# Adjusting share of P replaced by Sb to reach a target lattice parameter c in BP (wurtzite)

The question is: what share of P replaced by Sb brings the lattice parameter c of BP (wurtzite) to 5.951 Å, to within 0.040 Å? The calculations use PET-OMat-S+D3(BJ) in UPET 0.3.1. Runs can be done at 0, 16.7, 66.7, 83.3 and 100 %, and at no other setting.

The first setting tried is 0 %, which gives 5.258 Å. The result of the first run, made at the edge of the range of settings, was below the target. This leaves settings on one side only. Of these, 66.7 % is run next, with the result 5.777 Å. A straight line through the last two runs reaches the target at about 89 %. The nearest available setting is 83.3 %, and it gives 5.932 Å. This lies within the tolerance around the target, and the search is complete after three runs.